This study searches among 15 crystals of space group P-4m2 for one with an effective hole mass of 0.21 mₑ, to within 0.05 mₑ, calculating candidates one by one with PBEsol in VASP 6.6.1. For each candidate, the band gap has been computed before. The following table lists these values.

| candidate | band gap (eV) |
|---|---|
| RbTiCuN2 | 0.81 |
| Mg3HgS4 | 1.77 |
| TaInO4 | 2.68 |
| B2SbP | 0.47 |
| Mg4TeSeS2 | 1.53 |
| Al2Ga2SbAs3 | 0.66 |
| Si7Ge | 0.41 |
| MgHgS2 | 1.08 |
| Li4Ti2SiGeO10 | 3.46 |
| BeHgS2 | 1.10 |
| ZrHfN2F2 | 3.39 |
| Zr2Hf4SiGeO16 | 3.81 |
| TiSi3C4 | 0.98 |
| TiSnC2 | 0.63 |
| Al3InSb4 | 0.91 |

Previous work on crystals of space group P-4m2 indicates that a larger band gap usually accompanies a larger effective hole mass. This relation helps decide which candidate to try next.

1. The first candidate is TiSnC2, and its effective hole mass comes out as 0.62 mₑ.
2. The result lies above the target, so the next choice is Si7Ge, with a smaller band gap of 0.41 eV. This gives 0.20 mₑ.

This crystal is therefore the one that was looked for, and the search ends here.